**Finding the share of Y replaced by Al that gives YScN2 (C2) the density I want**

The question is at which share of Y replaced by Al the density of YScN2 (C2) reaches 4.59 g/cm³, within 0.07 g/cm³, and PBE calculations in the unnamed code are used to find it. The calculations can only be done at 0, 33.3, 66.7 and 100 %, not at values in between.

The first run, at 33.3 %, gives 4.79 g/cm³. That is too high, and since a single run does not show which way to go, a second run was made at 0 %, giving 5.11 g/cm³. Following a linear estimate based on the last two runs, the target lies near 54 %. The nearest available choice, 66.7 %, gives 4.42 g/cm³. No available setting hits the target. The neighbouring settings 33.3 % and 66.7 % bracket 4.59 g/cm³, yet both miss it by more than the tolerance, with 66.7 % coming closest at 4.42 g/cm³. Interpolating linearly between them puts the target at roughly 51 %.

Here is the full list of runs, in the same order as I went through them above.

```
share replaced (%)  density (g/cm³)
33.3                           4.79
0                              5.11
66.7                           4.42
```